Search among 11 point defects in crystals that contain selenium for a change in volume per atom of -1.131 %, within 0.200 %. Each candidate is calculated separately with PBE+D3(BJ), using GPAW 26.7.0.

Previous calculations provide the distance to the site's neighbours of all candidates. They are collected in the following table.

```
candidate    crystal structure                      defect  mean distance to neighbours (Å)
GeSnSe3S                  P3m1  Bi-doped, cell of 24 atoms                            2.861
Zr2SeS3                   P3m1  Cl-doped, cell of 24 atoms                            2.671
TiMoSe4                  P-6m2                    6.25% As                            2.543
Ga2TeSe                     Cm  Br-doped, cell of 36 atoms                            2.698
GaInSe2                    R3m  Zn-doped, cell of 28 atoms                            2.523
W4Se5S3                   P3m1  Ta-doped, cell of 36 atoms                            2.555
Al2Ga6TeSe7               P3m1                    16.7% Si                            2.449
Mo4Te3Se2S3               P3m1  Re-doped, cell of 36 atoms                            2.605
NbWTe2Se2                 P3m1  Cl-doped, cell of 36 atoms                            2.490
HfSeS                     P3m1                    8.33% Cl                            2.685
ZrSn3Se8                 P-3m1                     12.5% I                            3.063
```

The choice is guided by earlier results for point defects in crystals that contain selenium: in these, a larger distance to the site's neighbours mostly comes with a larger change in volume per atom.

We start with TiMoSe4 with 6.25% As. The result is -0.693 %.

The last result is too high, so the next candidate has a smaller distance to the site's neighbours: Zn-doped GaInSe2, with 2.523 Å. It gives -1.114 %.

This crystal meets the target -1.131 % within the tolerance, so it is the one sought. The search ends after two runs.